Crystals that contain sulfur screened for a given density

The task was to find which of 12 crystals that contain sulfur had a density of 4.56 g/cm³, within 0.10 g/cm³. The density was calculated with PBEsol in Quantum ESPRESSO for one candidate at a time. The table below gives the mean atomic mass of every candidate, which was known beforehand.

```
candidate          mean atomic mass (u)
CdHgS2 (Pmn2_1)                    94.3
ZnPb3S4 (R-3m)                    101.9
FeCo4CuS8 (F-43m)                  43.7
La2S2O (Pnma)                      71.6
TaVS5 (P2/m)                       56.0
K5AgS3 (P-62m)                     44.4
LiScNbS4 (P2/m)                    39.0
Ag2GeS3 (Cc)                       64.1
Y2Mn2S3O3 (P-4m2)                  43.2
SrPb3S4 (Pm-3m)                   104.7
BeSnSeS (P3m1)                     59.7
VCu3Se2S2 (Cmm2)                   58.0
```

We used a trend seen in earlier results for crystals that contain sulfur: a higher mean atomic mass mostly went with a higher density.

We started with LiScNbS4, which gave 3.52 g/cm³.

Because the last result was too low, TaVS5, with a higher mean atomic mass of 56.0 u, was calculated next and gave 4.74 g/cm³.

The result was above the target, and we moved to a lower mean atomic mass with FeCo4CuS8 (43.7 u), which gave 5.17 g/cm³.

With FeCo4CuS8, the result moved away from the target although the rule of thumb suggested otherwise, so the mean atomic mass was not the only factor at work. The search continued. Because the last result was too high, Y2Mn2S3O3, with a lower mean atomic mass of 43.2 u, was calculated next and gave 4.59 g/cm³.

This crystal met the requirement, and no further candidates were checked.